The target is a density of 8.67 g/cm³, within 0.30 g/cm³, among 12 crystals that contain ruthenium. We evaluate the candidates singly with optB86b-vdW in VASP 6.6.1.

We start from the mean atomic mass, which the table gives for each candidate.

```
candidate   structure  mean atomic mass (u)
Ba2AlRuO6       Fm-3m                  49.9
Rh3Ru      Cu3Au type                 102.5
RhRu           P4/mmm                 102.0
Ru8Ge2BP         I4mm                  83.0
AlRu             P3m1                  64.0
BaRu2As2       I4/mmm                  97.9
Ni2RuSi6         Immm                  43.0
Nb2CoRu        P4/mmm                  86.5
AgRu             R-3m                 104.5
TiRu        CsCl type                  74.5
Ru3SnC          Pm-3m                  86.8
NiRuSi4          R-3m                  45.4
```

The choice follows a trend in earlier results for crystals that contain ruthenium: a higher mean atomic mass usually comes with a higher density.

The search starts with RhRu and yields 12.40 g/cm³. Too high. The next candidate, AlRu, has a lower mean atomic mass (64.0 u) and yields 7.42 g/cm³. A linear estimate from the last two results suggests a mean atomic mass of about 73.5 u. Among those left, TiRu is closest with 74.5 u. Its result is 8.63 g/cm³. It is the crystal the search is after, so no further candidate is checked.